# Locating a wanted elastic constant C13 among crystals of space group I-4m2

This entry identifies which of 11 crystals of space group I-4m2 has an elastic constant C13 of 316 GPa, within 5 GPa. It calculates the elastic constant C13 for one candidate at a time with MACE-MPA-0 in MACE 0.3.16. The table below lists the volume per atom for each candidate, taken from earlier calculations.

| candidate | volume per atom (Å³) |
|---|---|
| AlIn2Sb2P | 30.6 |
| ZrSiO4 | 11.8 |
| MgScSe2I | 30.3 |
| In5Sb2As3 | 32.2 |
| HfGeO4 | 12.6 |
| CeGd2O3 | 19.5 |
| HfGe2SnO8 | 11.9 |
| LaFePtSi2 | 17.4 |
| AlGa4As4P | 23.0 |
| GdV2BiO8 | 14.6 |
| WMoB2 | 10.5 |

Earlier results for crystals of space group I-4m2 show that those with a larger volume per atom mostly have a lower elastic constant C13. This guides the choice of candidates. Starting with HfGeO4, the search obtains 128 GPa. Too low. A candidate with a smaller volume per atom follows, namely WMoB2 at 10.5 Å³, and yields 317 GPa. The crystal therefore fits the target, which ends the search.